## Finding the pressure that gives Rh (hcp) a target Fermi velocity

Calculations with PBEsol in VASP 6.6.1 are used to find out at which pressure the Fermi velocity of Rh (hcp) equals 3.98 ×10⁵ m/s, to within 0.01 ×10⁵ m/s. The set of settings for which runs can be carried out is fixed to 0, 1.5, 3, 4.5 and 6 GPa.

At 0 GPa, the first calculation gives 3.90 ×10⁵ m/s. Because the first run was made at an extreme setting and came out too low, every remaining choice lies on one side of it. The workflow therefore moves to 1.5 GPa, and this run returns 3.93 ×10⁵ m/s. The last two results define a straight line that reaches the target at about 4.0 GPa. Since the closest setting available is 4.5 GPa, the next run uses it and gives 3.99 ×10⁵ m/s. This value matches 3.98 ×10⁵ m/s within the tolerance, which ends the search.